Among 9 crystals that contain ruthenium, one is sought with a volume per atom of 13.31 Å³, within 0.09 Å³. Since each volume per atom must be calculated with r2SCAN in VASP 6.6.1, the candidates are taken one by one. The candidates and their known mean atomic mass are as follows.

```
candidate,mean atomic mass (u)
NiRu2Si2Ge (P4/mmm),64.94
Ni3RuSiGe3 (Pm),65.39
Ru4Si3Pb (R3),86.97
ZrRu2N3 (P-3m1),55.90
Ti3Ru4 (I4/mmm),78.27
Al3NiCuRu (Cmcm),50.71
Ru4SiSn3 (R3),98.56
Ba2TiRuO6 (Fm-3m),51.96
Ba2RuSnO6 (Fm-3m),59.04
```

Among crystals that contain ruthenium, a higher mean atomic mass has mostly been found together with a larger volume per atom in earlier results. The search makes use of this.

1. For Ru4SiSn3, taken first, the result is 16.27 Å³.
2. Too high. We move to a lower mean atomic mass and take NiRu2Si2Ge, whose mean atomic mass is 64.94 u. The result is 12.38 Å³.
3. A straight line through the last two results puts the target at a mean atomic mass of about 72.98 u. Of the remaining candidates, Ti3Ru4 comes nearest (78.27 u), and it gives 14.60 Å³.
4. According to a straight line through the last two points, the target lies at a mean atomic mass of about 70.52 u. The remaining candidate closest to this is Ni3RuSiGe3 (65.39 u), giving 13.34 Å³.

Since this is within the tolerance, this crystal is the one that was looked for.